Goal: a mean nearest-neighbour distance of 2.614 Å, within 0.030 Å, among 12 crystals of three elements. Candidates are calculated singly with PET-OMat-S in UPET.

Each candidate comes with its mean atomic mass, which is already known:

```
candidate,mean atomic mass (u)
VFeNi6 (Fm-3m),57
Mn3GaC (Pm-3m),49
Mn2SbAs (P-6m2),77
Nb2PC (P6_3/mmc),57
Mg5ZnO6 (Cmmm),24
NbSiBi (P4/nmm),110
YMnS3 (cubic perovskite),48
ScTaAl2 (Pmn2_1),70
NbAl10Co (R-3),35
Hf3Nb5N8 (Pmm2),70
VGaC2 (P3m1),36
CrRh10W (Cm),105
```

Guide for the search: in earlier results for crystals of three elements, a higher mean atomic mass mostly came with a larger mean nearest-neighbour distance. First comes VGaC2, whose mean nearest-neighbour distance is 1.923 Å. Too low, so we move to a higher mean atomic mass. For CrRh10W, with 105 u, the result is 2.660 Å. The value exceeds the target. A crystal with a lower mean atomic mass is next, Mn2SbAs with 77 u, and it gives 2.600 Å. This crystal is the one sought, and the search ends.